At which strain along [110] under uniaxial stress does the volume per atom of MgAg (CsCl type) reach 18.982 Å³, within 0.020 Å³? Calculations with PBE+SOC in SIESTA answer this. Runs are possible only at -1.5, 0, +1.5 and +3 %.

The search starts at 0 %. The result is 18.704 Å³.
So far the value is too low. It is known that stretching a crystal usually gives it more volume. This points to +1.5 % as the next setting. The result is 18.827 Å³.
By a straight line through the last two results, the target lies at about +3.4 %. The nearest setting available is +3 %. There the result is 18.990 Å³.
This matches the target of 18.982 Å³ within the tolerance. The search stops here.